Using PBE in VASP 6.6.1, the surface energy is calculated for one candidate after another, in order to find which of 14 films with (10-11) faces reaches 0.81 J/m² within 0.06 J/m².

The values of mean nearest-neighbour distance from earlier calculations are collected in the following table.

```
candidate	crystal structure	film	mean nearest-neighbour distance (Å)
AlAg(10-11)	R-3m	5.1 Å	2.68
In2O3(10-11)	R-3c	9.2 Å	2.09
PdIr(10-11)	R-3m	9.5 Å	2.68
MgAl4(10-11)	R-3m	7.6 Å	2.75
IrRu(10-11)	R-3m	9.4 Å	2.63
Lu2O3(10-11)	P-3m1	10.9 Å	2.10
AlGaO3(10-11)	R-3	16.3 Å	1.86
GeSb2Te4(10-11)	R-3m	3.7 Å	2.92
Pt3Te4(10-11)	R-3m	3.4 Å	2.59
NaSbO3(10-11)	R-3	13.5 Å	2.06
Te(10-11)	P3_121	9.5 Å	2.88
Al4Ni(10-11)	R-3m	4.9 Å	2.48
Al4Co(10-11)	R-3m	4.9 Å	2.47
CaZn2As2(10-11)	P-3m1	12.9 Å	2.59
```

The choice is guided by earlier results for films with (10-11) faces: where the mean nearest-neighbour distance is larger, the surface energy mostly takes a smaller value.

For GeSb2Te4(10-11), the first candidate, the calculation gives 0.30 J/m². To raise the result, the search moves to a smaller mean nearest-neighbour distance: AlAg(10-11), with 2.68 Å, gives 0.78 J/m². The search is thus complete: this crystal meets the requirement within the tolerance.